I want the biaxial strain in the (0001) plane at which the volume per atom of BaZnO2 (P3_121) reaches 17.43 Å³, within 0.02 Å³. I calculate it with PBE in VASP. Only -0.75, 0, +0.75 and +1.5 % can be computed, so I stay with those.

The first run, at 0 %, gives 17.56 Å³.

Current result: too high. Because stretching a crystal usually gives it more volume, the next setting is -0.75 %. It gives 17.43 Å³.

That meets the target of 17.43 Å³, and I end the search.